This page records a search among 13 crystals of space group Cm for a minimum direct gap of 1.5 eV (tolerance 0.1 eV). Calculations were done one by one with r2SCAN+D3(BJ) in GPAW. The candidates, with their known mean atomic mass:

| candidate | mean atomic mass (u) |
|---|---|
| AlB3P4 | 22.9 |
| BiSb3Se6 | 104.8 |
| GaIn3S4 | 67.8 |
| AlB4P2N3 | 17.4 |
| GaIn5Se4S2 | 85.3 |
| Mo4Se7S | 80.7 |
| In5BiS9 | 71.4 |
| Bi3SbTe4S2 | 132.3 |
| W4Te3Se5 | 126.1 |
| InSb3Te6 | 124.6 |
| W4SeS7 | 86.6 |
| AlB2PN2 | 17.9 |
| HfSn2Se5S | 93.6 |

Among crystals of space group Cm, a higher mean atomic mass has mostly gone with a smaller minimum direct gap in earlier results, so I let that guide which candidate to try.

The first candidate is GaIn3S4, and its minimum direct gap comes out as 1.3 eV.

Since the result is below the target, I picked AlB3P4, with a lower mean atomic mass of 22.9 u. Its result is 1.0 eV.

AlB3P4 broke the rule of thumb, moving away from the target, so mean atomic mass is only a rough guide. The search continued. Since the result is below the target, I picked AlB4P2N3, with a lower mean atomic mass of 17.4 u. Its result is 1.9 eV.

Too high. I moved to AlB2PN2, whose mean atomic mass is higher at 17.9 u, and got 1.5 eV.

This crystal fits the target within the tolerance, and I stopped the search after four runs.